To find where the mean nearest-neighbour distance of Mg3Te2Se (P3m1) comes to 2.658 Å, within 0.001 Å, we vary the biaxial strain in the (0001) plane and calculate each setting with LDA in CP2K 2026.2. Only the settings -1, -0.5, 0, +0.5 and +1 % are available for calculation.

At 0 %, the calculation returns 2.665 Å.

So far the result is too high, and physics points the way: stretching a crystal usually moves its atoms apart. The search therefore tries -0.5 % and obtains 2.662 Å.

Drawing a straight line through the two latest points puts the target near -1.17 %. At -1 %, the nearest setting we can use, the value is 2.658 Å.

This result lies close enough to the target of 2.658 Å, and the search ends after three runs.